## A wanted ionisation energy among films that contain tellurium: search notes

Aim: find which of 10 films that contain tellurium reaches an ionisation energy of 4.6 eV, give or take 0.1 eV. Method PBEsol, program unnamed, one crystal at a time.

For each candidate the band gap is already known from earlier calculations, as follows.

\begin{tabular}{lrrr}
\hline
candidate & crystal structure & film & band gap (eV) \\
\hline
Zn5Te4Se(11-20) & R3m & 6.4 Å & 1.525 \\
Pb4TeSe2S(110) & P4mm & 6.1 Å & 1.032 \\
Ge2SnTe2Se(010) & Cm & 10.4 Å & 0.394 \\
MgAg2GeTe4(100) & I-42m & 6.3 Å & 1.365 \\
Cd2TeSe(110) & – & 9 Å, Se at the surface & 1.155 \\
Cs2TeCl6(111) & Fm-3m & 12.1 Å & 2.655 \\
KAgTe(100) & P4/nmm & 14.2 Å & 0.846 \\
ScZn2Te3H(11-20) & P-6m2 & 7.8 Å & 0.689 \\
Mg2Cd2HgTeSe4(100) & C2 & 4.8 Å & 1.336 \\
Ag2SiTe3(010) & Cmc2\_1 & 3.8 Å & 1.162 \\
\hline
\end{tabular}

Among films that contain tellurium, a larger band gap has mostly gone with a higher ionisation energy in earlier results, so I let the band gap guide my choice.

I start with Cs2TeCl6(111): 6.1 eV. Too high. I switch to a smaller band gap, choosing MgAg2GeTe4(100) at 1.365 eV: 5.4 eV. That is above the target. I move to a smaller band gap and take ScZn2Te3H(11-20) (0.689 eV), which gives 5.2 eV. The result is too high. Next is Ge2SnTe2Se(010), with a band gap of 0.394 eV, which is smaller. It gives 4.6 eV. That is the one. I stop here.